## The formation energy across crystals that contain niobium and the search for a target value

Which of 16 crystals that contain niobium reaches a formation energy of −2.22 eV/atom within 0.09 eV/atom? We answer this by calculating each candidate in turn with PBE in GPAW 26.7.0. From earlier calculations, the mean nearest-neighbour distance of each candidate is known:

| candidate | mean nearest-neighbour distance (Å) |
|---|---|
| CaNbCrPbO6 (F-43m) | 2.14 |
| Ta3NbRu4 (I4/mmm) | 2.73 |
| Nb2Co3Ag (R-3m) | 2.58 |
| NbNiWMo (F-43m) | 2.71 |
| NaLiNbSbS6 (R3) | 2.48 |
| TiNbMo2 (Heusler) | 2.77 |
| NbVPC (R3m) | 2.22 |
| TiNbMo (I4mm) | 2.74 |
| NbAlCoNi (Pmmm) | 2.56 |
| TaNbMo2P4 (P3m1) | 2.49 |
| NbW2C3 (P-3m1) | 2.19 |
| TiTaNbCo9 (P4mm) | 2.55 |
| Ta3NbN4 (Pmm2) | 2.23 |
| TiNbO4 (I-4m2) | 2.00 |
| NbBiO4 (Pnna) | 1.95 |
| TiNb7 (P2/m) | 2.82 |

Earlier work on crystals that contain niobium shows the formation energy mostly rising together with the mean nearest-neighbour distance, so candidates with a larger mean nearest-neighbour distance are expected to have a higher formation energy.

For TiNb7, the first candidate, we obtain a formation energy of 0.00 eV/atom.

Since the value lies above the target, we choose a smaller mean nearest-neighbour distance and calculate CaNbCrPbO6 (2.14 Å), which gives −2.27 eV/atom.

It is the crystal the search is after, so no further candidate is checked.